We have 12 crystals that contain sulfur and want one whose longitudinal speed of sound is 3.37 km/s, give or take 0.10 km/s. The longitudinal speed of sound is calculated with MACE-MPA-0 in MACE, one candidate at a time. The table below collects the volume per atom of each candidate, taken from earlier calculations.

| candidate | structure | volume per atom (Å³) |
|---|---|---|
| HfPtSe2S2 | Imm2 | 22.944 |
| CaRhSO2 | P4/mmm | 15.721 |
| Ga2CS | R3m | 15.928 |
| FeTeS | P2_1/c | 16.504 |
| SiSnS4 | P2 | 25.935 |
| Ge2SeS3 | Imm2 | 20.682 |
| MgS | wurtzite | 23.194 |
| Sn8Pb2Te8SeS | Cmmm | 31.945 |
| HfSO | P2_13 | 15.290 |
| LaLuS3 | C2/m | 24.760 |
| Cs2Y2Hg2Se3S3 | Cm | 31.649 |
| Mn4Te2SeS | R3m | 28.661 |

Previous calculations on crystals that contain sulfur show a pattern: where the volume per atom is larger, the longitudinal speed of sound is mostly lower. This steers our choice.

The search opens with FeTeS. Its longitudinal speed of sound is 4.84 km/s. To bring the value down to the target, we chose a crystal with a larger volume per atom, namely LaLuS3 at 24.760 Å³. The result is 3.87 km/s. The straight line through the last two results reaches the target at a volume per atom of about 29.016 Å³, so Mn4Te2SeS, with 28.661 Å³, is next. It comes out at 3.64 km/s. Too high. Going to a larger volume per atom, we tried Cs2Y2Hg2Se3S3 (31.649 Å³) and got 2.79 km/s. We are stopping the search at this point. Based on what we have computed and on the rule we followed, the wanted volume per atom lies somewhere between 28.661 Å³ and 31.649 Å³. None of the candidates still untried sits in that interval. For the record, Mn4Te2SeS's value of 3.64 km/s was the closest we got.